### Screening crystals of space group P6/mmm that contain germanium for a target density

Task: among 13 crystals of space group P6/mmm that contain germanium, find one with a density of 3.369 g/cm³, within 0.400 g/cm³. Method: PBE. Program: VASP 6.6.1. One candidate per run.

Known mean atomic mass of the candidates:

| candidate | mean atomic mass (u) |
|---|---|
| Ta4IrGe | 164.78 |
| ZrPd3Ge2 | 92.62 |
| TiGeSe4 | 72.73 |
| Ge2P | 58.74 |
| Si4Ge | 36.99 |
| Ge2N | 53.09 |
| Ge3Sn2 | 91.06 |
| Zn2GeN2 | 46.28 |
| Ge2As | 73.39 |
| GeSb2 | 105.38 |
| Ge4F | 61.90 |
| Ge3Sn4 | 98.96 |
| Ta4Ge3 | 134.53 |

For crystals of space group P6/mmm that contain germanium, earlier results link mean atomic mass and density. A higher mean atomic mass mostly comes with a higher density. The choice below follows this.

1. Start with Zn2GeN2. The run gives 4.308 g/cm³.
2. Above the target. Next candidate: Si4Ge, with a lower mean atomic mass of 36.99 u. Result: 3.539 g/cm³.

The result is within the tolerance. This crystal is the answer. The search took two runs.